The question was which of 12 crystals that contain chlorine has an effective electron mass of 0.52 mₑ, within 0.02 mₑ. We calculated the effective electron mass for one candidate at a time with PBEsol in VASP 6.6.1. The band gap of each candidate was already known from earlier calculations and is listed below.

```
candidate,structure,band gap (eV)
Rb4ZnHgCl8,Pm,3.1
In5Cl9,R-3c,2.6
Sr4H4BrCl3,I4mm,3.7
CsKCd2Cl6,Fm-3m,1.7
LiInCl2,P4/mmm,1.5
Ca5Br8Cl2,P4/n,4.2
Ca2Cl3F,Pn-3m,5.1
CsGeBrCl2,P4/mmm,0.3
Li3AgCl4,Pm-3m,1.5
CsMgCl3,R-3m,5.0
Rb6Br5Cl,C2/m,4.1
CsInCl4,P4_2/nmc,3.8
```

We used a trend from earlier results for crystals that contain chlorine: those with a larger band gap mostly have a larger effective electron mass.

A first calculation for Ca2Cl3F gave 0.72 mₑ. Since the result was too high, we chose Sr4H4BrCl3, with a smaller band gap (3.7 eV). Its result was 0.53 mₑ. That matched the target of 0.52 mₑ, and no further crystals were checked.